Goal: a shear modulus of 63.6 GPa for PtAs2 (Pa-3), within 1.0 GPa, by varying the share of Pt replaced by Pd. All runs use PET-OMAD-S in UPET 0.3.1. Each run must use one of the following settings: 0, 25, 50, 75 and 100 %.

Starting at 50 %, the result is 66.7 GPa. To find the direction from a result that is too high, a second run is made at 100 %, giving 55.0 GPa. Since the results at 50 % and 100 % bracket the target, 75 % is tried next and gives 61.1 GPa. The target 63.6 GPa lies between the results for the neighbouring settings 50 % and 75 %, but neither is within the tolerance. The closest is 75 %, with 61.1 GPa. A straight line between the two results reaches the target at about 64 %.

All runs from the steps above are collected here in the order of execution.

```
share replaced (%)  shear modulus (GPa)
50                                 66.7
100                                55.0
75                                 61.1
```